To find a crystal among 9 crystals of space group R3 with a band gap of 3.081 eV to within 0.100 eV, sequential AM05 calculations were carried out in SIESTA 5.4.2. All calculations used structures previously relaxed with PBEsol. Each candidate is listed below together with its known mean atomic mass.

```
candidate   mean atomic mass (u)
Si3Ge3N8                      30
Zr3Si3N8                      34
Co3RuSi3Ge                    54
MgTiAs2S6                     41
MgTiBi2S6                     68
InAgAu4                      168
MgTiSb2S6                     51
Y3AlO6                        39
Al4Ni3Pt                      60
```

Candidates were chosen according to earlier findings for crystals of space group R3, in which a higher mean atomic mass mostly accompanied a smaller band gap.

The calculation for InAgAu4, the first candidate, yielded 0.000 eV. As the result was too low, MgTiBi2S6 followed, with a lower mean atomic mass of 68 u. It gave 0.791 eV. The value lay below the target, and the search moved to a lower mean atomic mass. The candidate Si3Ge3N8, with a mean atomic mass of 30 u, gave 3.089 eV. The result met the target of 3.081 eV within the tolerance, and this crystal was taken as the one sought.